At which biaxial strain in the (100) plane does the mean nearest-neighbour distance of Al2GaBN4 (I-42m) reach 1.717 Å, within 0.001 Å? Runs with PBEsol in VASP answer this. Runs are restricted to -0.8, 0, +0.8 and +1.6 %, and the search is confined to these settings.

The search begins at 0 %, with a result of 1.722 Å. It is known that stretching a crystal usually moves its atoms apart. Because the current value is too high, the next run used −0.8 % and obtained 1.717 Å. That result is within the tolerance, and the search stops after two runs.